Searching crystals of four elements for a wanted mean nearest-neighbour distance

Among 10 crystals of four elements, we want one whose mean nearest-neighbour distance comes to 2.511 Å, within 0.007 Å. The calculations use PBE+D3(BJ) in VASP 6.6.1, one candidate at a time. For every candidate, the mean atomic mass is known in advance:

```
candidate           mean atomic mass (u)
TiNb2Se2S4 (P-3m1)                    58
Bi4TeSe2S3 (Cm)                      122
Ba2CdSnH8 (P4mm)                      43
W3MoTe4Se4 (Pm)                      123
AuSbPI (Pmc2_1)                      119
Bi3SbBr4O4 (I4mm)                     94
ZrTa2PtSe8 (C2)                      107
TiWMo2Se8 (Pm)                        88
GeSn3SeS7 (P3m1)                      61
AlAuSeS (Pmm2)                        84
```

Earlier results for crystals of four elements show that those with a higher mean atomic mass mostly have a larger mean nearest-neighbour distance. We use this to guide our choice. We start with Bi3SbBr4O4. Its mean nearest-neighbour distance comes out as 2.558 Å. We are above the target, which points to a lower mean atomic mass. The next candidate is AlAuSeS, with a mean atomic mass of 84 u, and it gives 2.513 Å. This crystal matches the target of 2.511 Å, so we are done after two runs.